The question here is at which pressure the volume per atom of SiO2 (Imma) comes to 19.32 Å³, to within 0.09 Å³. Calculations with PBEsol in the unnamed code are used to find it. The settings open to us are limited to -2, -1, 0, 0.3, 0.7, 3, 7.5 and 10 GPa, so only these can be considered.

Our starting point is 0 GPa. There the result is 18.75 Å³. We know that pressure lowers the volume per atom. With the current value too low, this points to -1 GPa as the next setting, and the run there gives 19.15 Å³. Since the last step went the right way without going far enough, we take -2 GPa, further along. It yields 19.37 Å³. That lies close enough to the target of 19.32 Å³, and the search is complete after three runs. If we interpolate between the runs, the value 19.32 Å³ itself lies at about -1.773 GPa.